For MgZnO2 (P-4m2), the aim is to find the biaxial strain in the (100) plane at which the volume per atom becomes 11.753 Å³, within 0.020 Å³. This was done with PBEsol, using Quantum ESPRESSO. I should say that runs are possible at -1.6, -0.8, 0, +0.8 and +1.6 % and at nothing in between.

The first run, at -0.8 %, gave 11.706 Å³.

The value so far is too low. Since stretching a crystal usually gives it more volume, the next setting belongs on the side that corrects this, so I tried +0.8 %, which gives 11.915 Å³.

The target is between what -0.8 % and +0.8 % gave, so I chose 0 % in between. That gave 11.818 Å³.

The two neighbouring settings -0.8 % and 0 % give results on either side of 11.753 Å³, and neither is within the tolerance. The better of them is -0.8 %, with 11.706 Å³. A straight line between the two results meets the target at about -0.46 %, which falls between the available settings.